# Mean nearest-neighbour distance of crystals of space group P-3m1: search for a target value

The aim is a crystal among 15 crystals of space group P-3m1 whose mean nearest-neighbour distance is 2.249 Å, within 0.040 Å. The mean nearest-neighbour distance is obtained with AM05 in SIESTA for one candidate after another.

The table lists the known mean atomic mass of every candidate.

| candidate | mean atomic mass (u) |
|---|---|
| Cu2Pt | 107 |
| BaSr2Hf3O9 | 66 |
| CaAl2Si2 | 30 |
| Sb2O3 | 58 |
| TaMoN2 | 76 |
| CsNaSeO4 | 43 |
| NiCuSb2 | 91 |
| Cu5AuSn6 | 102 |
| GeSn2Se3 | 91 |
| LiCu3Si2 | 42 |
| In3Ag | 113 |
| Li2ScRhO4 | 28 |
| SrZn2N2 | 49 |
| AgSn3 | 116 |
| La2O3 | 65 |

Earlier data on crystals of space group P-3m1 show that the mean nearest-neighbour distance is mostly larger where the mean atomic mass is higher. This holds for crystals of space group P-3m1 and directs the search.

First, Li2ScRhO4 is calculated: 1.861 Å.

With the value too low, the next candidate is Sb2O3, with a higher mean atomic mass (58 u). It yields 2.301 Å.

A linear estimate from the last two results gives a mean atomic mass of about 54 u. Of the remaining candidates, SrZn2N2 (49 u) is closest. It yields 2.222 Å.

The crystal matches the target of 2.249 Å. The search ends after three runs.